Which of 9 crystals that contain bismuth has an elastic constant C33 of 46 GPa, within 7 GPa? Elastic constant C33 is calculated for one candidate at a time with r2SCAN in the unnamed code.

The table lists the mean nearest-neighbour distance of every candidate, taken from earlier calculations.

```
candidate,mean nearest-neighbour distance (Å)
LuScAlBiO6 (R3),2.0227
In2CuBiSe2 (I-4m2),2.6049
Ca2ScBiO6 (R-3),2.1341
MgBi2O6 (P4_2/mnm),2.0867
KMgBi (P4/nmm),3.2200
CsMgBi (P4/nmm),3.3061
Ca4BiAsO (I4mm),2.6284
In5Bi2P3 (I-4m2),2.6583
RbMgBi (P4/nmm),3.2618
```

Among crystals that contain bismuth, a larger mean nearest-neighbour distance has mostly gone with a lower elastic constant C33 in earlier results, and the search uses this.

For RbMgBi, the first candidate, the calculation gives 29 GPa. This is too low, so a crystal with a smaller mean nearest-neighbour distance is next: In5Bi2P3, with 2.6583 Å. It gives 74 GPa. The result exceeds the target. The next choice, KMgBi, has a larger mean nearest-neighbour distance of 3.2200 Å and gives 34 GPa. Status: no match. Expected mean nearest-neighbour distance range, from the results so far and the search rule: 2.6583 Å to 3.2200 Å. Untried candidates in that range: none. Closest result: KMgBi, with 34 GPa.